The formation energy should be −0.3545 eV/atom, within 0.0400 eV/atom. Candidates: 11 crystals of space group I4/mmm that contain nickel, calculated in turn with PBEsol in VASP 6.6.1.

The table lists the volume per atom of each candidate, taken from earlier calculations.

| candidate | volume per atom (Å³) |
|---|---|
| Ni2Cu3 | 10.9 |
| YNi2Si2 | 14.6 |
| ScNi2Si2 | 13.6 |
| Al6CoNi2 | 14.8 |
| CeNi2Ge2 | 16.0 |
| Fe3Ni | 10.3 |
| Al6Ni | 14.9 |
| Al5Ni4 | 12.4 |
| Ni2Cu2Ir | 11.7 |
| LaNi2Si2 | 15.9 |
| Fe5Ni4 | 10.8 |

Among crystals of space group I4/mmm that contain nickel, a larger volume per atom has mostly gone with a lower formation energy in earlier results. The search uses this to pick candidates. YNi2Si2 is calculated first and gives −0.9274 eV/atom. Too low. Ni2Cu2Ir, whose volume per atom is 11.7 Å³, is smaller in volume per atom and gives 0.1451 eV/atom. Linear estimate: target near volume per atom 13.1 Å³. ScNi2Si2, at 13.6 Å³, is closest among those left and gives −0.8576 eV/atom. A straight line through the last two results puts the target at a volume per atom of about 12.6 Å³. Nearest remaining: Al5Ni4 (12.4 Å³), which gives −0.3618 eV/atom. This crystal meets the target within the tolerance. The search stops here.